Which of 11 crystals that contain aluminium has an effective electron mass of 0.51 mₑ, to within 0.05 mₑ? To answer this, candidates are calculated one after another with PBE in FLEUR MaX-R8.1. The calculations were performed on structures that had been relaxed with r2SCAN beforehand. The candidates and their band gap, as known from earlier calculations, are given in the table below.

\begin{tabular}{lrr}
\hline
candidate & structure & band gap (eV) \\
\hline
Sc3AlO6 & R-3 & 4.09 \\
AlIn2As2P & I-4m2 & 0.63 \\
AlB2PN2 & I-4m2 & 1.13 \\
La2LuAlO6 & C2/m & 3.80 \\
YScAl2N4 & Pmmm & 0.77 \\
AlIn2SbP2 & I-4m2 & 0.40 \\
ScAl2GaN4 & P4/mmm & 0.81 \\
YScAl2N4 & P4/mmm & 0.44 \\
La2AlBiO6 & C2/m & 2.43 \\
GaAlAs2 & P3m1 & 0.99 \\
HfAl2PbO6 & P4/mmm & 2.20 \\
\hline
\end{tabular}

In earlier results for crystals that contain aluminium, the crystals with a larger band gap mostly also have a larger effective electron mass. The search makes use of this.

The first calculation, for YScAl2N4 (P4/mmm), gives 0.30 mₑ. Since the result is too low, the search moves to a larger band gap. The candidate ScAl2GaN4, whose band gap is 0.81 eV, gives 0.23 mₑ. For ScAl2GaN4 the result departs from the target rather than approaching it. The band gap therefore cannot be the sole guide, and further candidates are examined. As the result falls short of the target, the next candidate should have a larger band gap. AlB2PN2, at 1.13 eV, is chosen and yields 0.36 mₑ. This is too low, so a crystal with a larger band gap is taken next. The choice is La2AlBiO6, with a band gap of 2.43 eV, and it gives 1.19 mₑ. Since the result is too high, the search moves to a smaller band gap. The candidate HfAl2PbO6, whose band gap is 2.20 eV, gives 0.50 mₑ. This result matches the target within the tolerance, so the crystal is the one being looked for. The search required five runs.